**Looking through crystals that contain aluminium for a given band gap**

We have 11 crystals that contain aluminium and want one whose band gap is 3.1 eV, plus or minus 0.1 eV. One candidate at a time, we calculate it with PBEsol in VASP.

The table below lists the mean nearest-neighbour distance for every candidate, taken from earlier calculations.

```
candidate             mean nearest-neighbour distance (Å)
Al5InSb5As (Pm)                                     2.611
Mg2Sc2AlGaO8 (Pm)                                   1.944
KAlRu2O6 (Imm2)                                     1.915
TiNbAl2Co2Pt2 (Pmmm)                                2.613
AlInCu2W4O16 (C2)                                   1.889
Al2Ga5InP8 (Cm)                                     2.366
Al2Cu (Pmmm)                                        2.644
AlHO2 (Pa-3)                                        1.380
HfTiAl4O10 (Amm2)                                   1.868
Al3Ru (R-3m)                                        2.607
AlSb (I-4m2)                                        2.821
```

Among crystals that contain aluminium, a larger mean nearest-neighbour distance has mostly gone with a smaller band gap in earlier results, so we can use the mean nearest-neighbour distance as a guide.

So we try Al3Ru first, and the band gap is 0.0 eV.

Since that's too low, we look for a smaller mean nearest-neighbour distance. For HfTiAl4O10 the mean nearest-neighbour distance is 1.868 Å, and the result is 3.1 eV.

So this crystal is the match, and the search ends after two runs.